Searching crystals of space group R3m for a target electronic permittivity

Among 12 crystals of space group R3m, we seek one whose electronic permittivity is 3.0, within 0.2. Calculations with PBE in VASP check the candidates one at a time. The band gap of every candidate is already known from earlier calculations. Here they are.

| candidate | band gap (eV) |
|---|---|
| Tl3SbO3 | 1.25 |
| CsClO3 | 5.39 |
| SrTiO3 | 2.12 |
| MgAl2O4 | 4.40 |
| Al7As5P2 | 1.42 |
| BaYbPBr | 1.39 |
| BaCdSO | 1.60 |
| BaTiO3 | 2.57 |
| CaTiO3 | 2.40 |
| CuSbSO | 0.65 |
| LiAlO2 | 5.40 |
| MgTiO3 | 2.27 |

Among crystals of space group R3m, a larger band gap mostly goes with a lower electronic permittivity, according to earlier results. The search uses this to pick the next candidate. First up is SrTiO3, with an electronic permittivity of 5.9. Too high. MgAl2O4 has a larger band gap, namely 4.40 eV, so it comes next. It gives 3.1. That matches the target of 3.0. The search ends here, after two runs.